This search looked for the strain along [111] under uniaxial stress at which AlN (zinc blende) had a minimum direct gap of 4.669 eV, within 0.010 eV. All runs used SCAN in GPAW 26.7.0. The calculations started from crystal structures that had been relaxed with PBEsol. Calculations were possible only at 0, +0.8, +1.6 and +2.4 %, so the search was restricted to these settings.

The search began with a run at 0 % and a result of 4.841 eV. The opening run sat at one end of the range of settings, and its result was too high. That left settings on one side only, and the run at +0.8 % that followed gave 4.759 eV. A linear estimate from the last two runs put the target at about +1.68 %, so we ran at +1.6 %, the closest setting available. It gave 4.671 eV. This was within the tolerance, and the search ended there.